### A target effective electron mass among crystals of space group I4/mmm

Task: among 9 crystals of space group I4/mmm, find one whose effective electron mass is 1.137 mₑ, within 0.030 mₑ. The effective electron mass comes from r2SCAN+D3(BJ) calculations in the unnamed code, done one at a time.

The table below gives the band gap of every candidate, taken from earlier calculations.

| candidate | band gap (eV) |
|---|---|
| Na2La2Zr3O10 | 3.86 |
| YSc2GaN4 | 0.89 |
| PbF4 | 2.72 |
| Au5HI4 | 0.30 |
| SrCa2F6 | 7.77 |
| YSc2AlN4 | 0.75 |
| Na2La2Si3O10 | 3.40 |
| Na2La2Sn3O10 | 2.62 |
| YSc2InN4 | 1.01 |

For crystals of space group I4/mmm, earlier results show that the effective electron mass is mostly larger where the band gap is larger. This helps in choosing which candidate to try.

The search starts with PbF4, which gives 0.674 mₑ. Since the value is too low, Na2La2Zr3O10 is chosen next for its larger band gap, 3.86 eV. It gives 1.136 mₑ. The result meets the target value 1.137 mₑ. This crystal is the one sought, found after two runs.